## Searching among crystals of the CsCl type for a crystal with a set maximum zone-centre phonon frequency without LO shift

Using PBE in SIESTA 5.4.2, I calculate the maximum zone-centre phonon frequency without LO shift of 13 crystals of the CsCl type one at a time until one reaches 151.65 cm⁻¹ within 8.00 cm⁻¹.

Below, each candidate is listed with its mean atomic mass, which I already have.

```
candidate  mean atomic mass (u)
RuGe                      86.85
TiRu                      74.47
KI                        83.00
MgPd                      65.36
LiZr                      49.08
AlPt                     111.03
CsI                      129.91
VRu                       76.01
MnNi                      56.82
GaNi                      64.21
ZrHf                     134.86
YCu                       76.23
RbI                      106.18
```

In earlier results for crystals of the CsCl type, the maximum zone-centre phonon frequency without LO shift mostly went down when the mean atomic mass went up. This guides the search.

My first run is for MgPd, and the result is 243.70 cm⁻¹.

That is too high, so I take a crystal with a higher mean atomic mass next: RuGe, whose mean atomic mass is 86.85 u. It gives 132.86 cm⁻¹.

Linear estimate from the last two runs: a mean atomic mass of about 83.21 u. Of those left, KI (83.00 u) is nearest and gives 66.98 cm⁻¹.

The rule of thumb fails for KI: its result is further from the target. So the mean atomic mass does not settle it, and I keep searching. Because the result is too low, we choose TiRu next, whose mean atomic mass of 74.47 u is lower. Its value is 222.17 cm⁻¹.

Drawing a straight line through the last two points, I expect the target near a mean atomic mass of 78.35 u. I take YCu, at 76.23 u the nearest one left, and get 146.92 cm⁻¹.

With this crystal the search is complete after five runs.